On the biaxial strain in the (100) plane required for a given density in Co2NiPd (P2_1/m)

Using LAMMPS and EAM, a series of runs was performed on Co2NiPd (P2_1/m) to locate the biaxial strain in the (100) plane at which its density equals 9.51 g/cm³ within 0.02 g/cm³. Results can be obtained at -1, 0, +1 and +2 %, but not at intermediate or further settings.

The first run, at 0 %, gives 9.63 g/cm³. The result up to this point is too high. Given that stretching a crystal usually lowers its density, the setting +1 % is taken next, and it gives 9.52 g/cm³. As this lies within the tolerance around the target value, 9.51 g/cm³, the search stops here after two runs.